# Finding the biaxial strain in the (100) plane that gives Al2GaBN4 (I-42m) a target Poisson's ratio

The task is to find the biaxial strain in the (100) plane at which Al2GaBN4 (I-42m) has a Poisson's ratio of 0.2346, to within 0.0010. The Poisson's ratio is calculated with PBEsol in Quantum ESPRESSO 7.5. Runs are possible at -0.8, 0, +0.8 and +1.6 % and at no other setting.

We start at 0 %. The result is 0.2376. The value lies above the target, but from one run we cannot tell which way to move. A run at +0.8 % gives 0.2321. The search ends without a match. The results for 0 % and +0.8 %, which sit next to each other among the available settings, lie on either side of 0.2346, and neither is within the tolerance. The best of them is +0.8 % with 0.2321. A straight line between them meets the target near +0.44 %.